This entry tracks the search for the thickness of a film with (100) faces that brings the mean nearest-neighbour distance of Pb3O4 (Pbam) to 2.2538 Å, within 0.0005 Å, using SevenNet-l3i5 calculations in SevenNet 0.13.0. The available runs cover 6.8, 10.2, 13.6 and 17 Å, and nothing in between or beyond.

We start at 6.8 Å, which gives 2.2445 Å.

At the end of the range, the first run gave a value that is too low. That leaves settings on one side only. Next is 10.2 Å, which gives 2.2519 Å.

The last step went the right way but not far enough, so the next run goes further, to 13.6 Å. It gives 2.2536 Å.

This lands within the tolerance around the target of 2.2538 Å, so no further runs are needed.